### Matching a required effective hole mass among crystals of space group P3m1

Task: find which of 9 crystals of space group P3m1 has an effective hole mass of 0.281 mₑ, within 0.020 mₑ. Effective hole mass is calculated one candidate at a time with PBEsol in Quantum ESPRESSO 7.5.

The candidates and their minimum direct gaps, from earlier calculations:

| candidate | minimum direct gap (eV) |
|---|---|
| AlGa3In2P6 | 0.77 |
| HfSi5C6 | 1.09 |
| Al4Ga4AsP7 | 1.18 |
| MgZnCdS3 | 1.67 |
| CaMg2BiP | 0.61 |
| Zn2BeS3 | 2.74 |
| YScIn2N4 | 0.81 |
| ScInBN3 | 1.50 |
| Zn2Cd2Te2SeS | 0.59 |

Earlier results for crystals of space group P3m1 mostly pair a larger minimum direct gap with a larger effective hole mass. The next candidate is chosen on that basis.

First run: Zn2Cd2Te2SeS, giving 0.199 mₑ. AlGa3In2P6 follows, chosen for its larger minimum direct gap of 0.77 eV. Result: 0.271 mₑ. That meets the target within the tolerance. This crystal is the one sought, and the search ends here.